### Setting the lattice parameter c of Si2SnC (Pmm2) by varying the pressure

For Si2SnC (Pmm2), we look for the pressure that brings the lattice parameter c to 5.35 Å, within 0.01 Å. The runs are done with PBE in CP2K 2026.2. Runs can only be done at 0, 2.5, 5 and 10 GPa. Nothing in between is available.

A first run at 0 GPa gives a value of 5.54 Å. The value so far is too high. Since pressure usually shortens the lattice parameters, the next run moves to 2.5 GPa, which gives 5.49 Å.

Joining the last two results by a straight line gives about 9.5 GPa for the target. At 10 GPa, the nearest setting, the result is 5.35 Å. This lies within the tolerance, and the search ends.

The table lists all runs described above, in the order in which they were made.

| pressure (GPa) | c (Å) |
|---|---|
| 0 | 5.54 |
| 2.5 | 5.49 |
| 10 | 5.35 |